Among 12 crystals that contain sodium, we want one whose minimum direct gap is 3.41 eV, within 0.20 eV. The minimum direct gap is calculated for each candidate in turn, with PBE+D3(BJ) in SIESTA. The volume per atom for each candidate is already known from earlier calculations:

\begin{tabular}{lrr}
\hline
candidate & structure & volume per atom (Å³) \\
\hline
Na3Sb & P6\_3/mmc & 28.04 \\
Na2CO3 & P6\_3/mmc & 12.20 \\
Ba2NaLiAs2 & P-62m & 28.19 \\
Na2SeO4 & Fddd & 14.17 \\
NaLiO & P4/nmm & 9.91 \\
Na2Zn2SeC & P4mm & 16.66 \\
NaF & rock salt & 12.54 \\
NaAgGeS3 & P2\_1 & 23.66 \\
Na2CuBr3 & P-3m1 & 23.15 \\
Ba2NaLiBi2 & P-62m & 34.28 \\
Na2BrCl & R-3m & 23.83 \\
Na6BiSb & P-6m2 & 28.82 \\
\hline
\end{tabular}

Earlier work on crystals that contain sodium gives a useful rule of thumb: larger volume per atom, mostly smaller minimum direct gap. That is what steers the next pick.

Our first run is on Na2Zn2SeC, which gives 0.87 eV. We fell short, so the next pick has a smaller volume per atom. That is NaLiO, with 9.91 Å³, giving 3.53 eV. This is the crystal we were looking for, so the search stops after two runs.